Search among 10 crystals of space group P-6 for a maximum zone-centre phonon frequency without LO shift of 221 cm⁻¹, within 30 cm⁻¹. Method: PBE in the unnamed code, one candidate per run.

Previously calculated mean nearest-neighbour distances of the candidates are as follows.

```
candidate  mean nearest-neighbour distance (Å)
Zr3Sn3N8                                 2.059
CaZnGeSe3                                2.681
CaCuGeSe3                                2.558
Ti3Si3N8                                 1.799
Zr3Si3N8                                 1.843
Hf3Ge3N8                                 1.921
Ti3Sn3N8                                 1.958
Hf3Sn3N8                                 2.048
CaHgGeSe3                                2.646
Si3Ge3N8                                 1.776
```

For crystals of space group P-6, earlier results indicate that maximum zone-centre phonon frequencies without LO shift mostly fall as mean nearest-neighbour distances rise. Candidates are chosen accordingly. The search begins with Zr3Si3N8, which gives 932 cm⁻¹. A candidate with a larger mean nearest-neighbour distance should bring the value down. The next one is CaZnGeSe3, whose mean nearest-neighbour distance is 2.681 Å, and it gives 176 cm⁻¹. From a straight line through the last two points, the target corresponds to a mean nearest-neighbour distance of about 2.631 Å. CaHgGeSe3, at 2.646 Å, comes nearest among those left and yields 297 cm⁻¹. In total, three runs were made. The wanted mean nearest-neighbour distance was expected between 2.646 Å and 2.681 Å, judging by the results and the rule that directed the search. The untried candidates all lie outside this range. The closest result belongs to CaZnGeSe3: 176 cm⁻¹.